**Searching crystals of space group Pc for a wanted mean nearest-neighbour distance**

Among 14 crystals of space group Pc, I searched for one with a mean nearest-neighbour distance of 2.24 Å, to within 0.03 Å, calculating candidates one by one with PET-MAD-S 1.6 in UPET 0.3.1. Each candidate is listed with its mean atomic mass, known beforehand.

```
candidate      mean atomic mass (u)
HfWSe4                        113.0
HfTiS4                         59.1
ZnCd2HgTe2Se2                 113.0
Ru2SnSeS2                      77.3
HfZn2SnN4                      60.5
Nb2AsN                         68.7
Cu3AsSe4                       72.7
Zn2GeSnN4                      47.3
HfSnSe4                       102.2
SnSiO4                         35.1
HfWO5                          63.2
HfTiSe4                        90.4
HfTiTe4                       122.8
CdCu2SnSe2S2                   72.5
```

For crystals of space group Pc, earlier results suggest that the mean nearest-neighbour distance is mostly larger when the mean atomic mass is higher. I pick the next candidate with this in mind.

The first candidate is Zn2GeSnN4, and its mean nearest-neighbour distance comes out as 1.95 Å. To bring the value up I go to a higher mean atomic mass: Nb2AsN at 68.7 u gives 2.22 Å. So this is the one, found after two runs.